Finding the biaxial strain in the (001) plane that gives SiGe2SnO8 (P-1) a chosen volume per atom

For SiGe2SnO8 (P-1), a volume per atom of 9.90 Å³ is targeted, with a tolerance of 0.01 Å³. The biaxial strain in the (001) plane is varied, and each setting is calculated with PBEsol in CP2K. Only the settings -0.5, 0, +0.5 and +1 % are accessible in the calculations.

A first calculation is made at 0 %. It yields 9.93 Å³. It is known that stretching a crystal usually gives it more volume. With the current value too high, this fixes the side on which the next setting lies. The run at -0.5 % gave 9.86 Å³. The search ends without a setting that meets the target. The results for the neighbouring settings -0.5 % and 0 % enclose the target of 9.90 Å³. Both lie outside the tolerance. The better of the two is 0 %, which gives 9.93 Å³. Interpolating linearly between them gives about -0.21 % for the target.